Selecting from crystals that contain zirconium by formation energy

Exercise: search 9 crystals that contain zirconium for a formation energy of -2.31 eV/atom. The tolerance is 0.09 eV/atom. We calculate one candidate at a time with PBE in ABINIT. Earlier calculations give the volume per atom of each candidate. The table below lists these values.

```
candidate      structure  volume per atom (Å³)
CaZrSb2             R-3m                 28.28
ZrGeO4            P4/nbm                 10.56
ZrW2         cubic Laves                 18.70
Ba2ZrTiO6          Fm-3m                 13.98
Ba2ZrSnO6          Fm-3m                 14.86
ZrSnS4              Imma                 24.48
ZrAlAg2BO6           R3m                 13.45
Zr2NbCN2            P3m1                 11.94
Zr3Ti3In2C2        P-4m2                 17.34
```

For crystals that contain zirconium, earlier results link the volume per atom to the formation energy. A larger volume per atom mostly comes with a higher formation energy. The search follows this trend. The first candidate is Zr3Ti3In2C2. Its formation energy comes out as -0.54 eV/atom. The result exceeds the target. The next candidate should have a smaller volume per atom. We take ZrGeO4, whose volume per atom is 10.56 Å³, and obtain -2.47 eV/atom. A linear estimate from the last two results suggests a volume per atom of about 11.12 Å³. Among those left, Zr2NbCN2 is nearest, at 11.94 Å³. Its result is -1.32 eV/atom. Consider the range that the search rule and the earlier results allow. The wanted volume per atom lies between 10.56 Å³ and 11.94 Å³. We check the untried candidates against this range. None of them falls inside it. The best result remains -2.47 eV/atom, obtained for ZrGeO4.